## Target mean nearest-neighbour distance of GaAlN2 (P3m1): scan over biaxial strain in the (0001) plane

The question was at which biaxial strain in the (0001) plane the mean nearest-neighbour distance of GaAlN2 (P3m1) would come to 1.9083 Å, with a tolerance of 0.0007 Å. Calculations with PBEsol in ABINIT were used to answer it. The available settings were -1, -0.5, 0, +0.5 and +1 %, and no runs were made at other values.

Starting at 0 %, the calculation returned 1.9117 Å. The value at that point was too high. Since stretching a crystal usually moves its atoms apart, the next run used −1 %, which gave 1.9044 Å. A straight line through the last two runs reached the target at about −0.47 %. The nearest available setting was −0.5 %, which gave 1.9081 Å. This was close enough to the target, and we stopped the search at that point.

All runs made so far are collected in the following table in the order they were carried out.

```
strain (%)  mean nearest-neighbour distance (Å)
0                                        1.9117
−1                                       1.9044
−0.5                                     1.9081
```